Worked example: the strain along [001] under uniaxial stress at which Si5Ge3Sn2 (Cm) reaches a given density

For Si5Ge3Sn2 (Cm) we seek the strain along [001] under uniaxial stress that brings its density to 4.28 g/cm³, allowing a tolerance of 0.01 g/cm³. The calculations are run with PBEsol in GPAW. We are restricted to the settings -1.5, -0.75, 0, +0.75 and +1.5 %, since runs are possible at these and at no others.

A first calculation at 0 % yields 4.24 g/cm³.

Our value is too low at this stage. Since stretching a crystal usually lowers its density, the next setting to try is -1.5 %, and it gives 4.28 g/cm³.

The value is now close enough to 4.28 g/cm³, and no further runs are needed.